The question is at which biaxial strain in the (11-20) plane the band gap of SiO2 (P6_222) reaches 5.813 eV, within 0.010 eV. Calculations with revPBE in SIESTA 5.4.2 are used to answer it. The crystal structures were relaxed beforehand with PBE. Only the settings -0.8, 0, +0.8 and +1.6 % were available for the calculations.

The series began at +0.8 %, with a result of 5.685 eV. As the value is too low and the direction is not yet known, a second point was calculated at -0.8 %. The result was 5.809 eV. The result agrees with the target of 5.813 eV within the tolerance, so no further runs are needed. The search took two runs.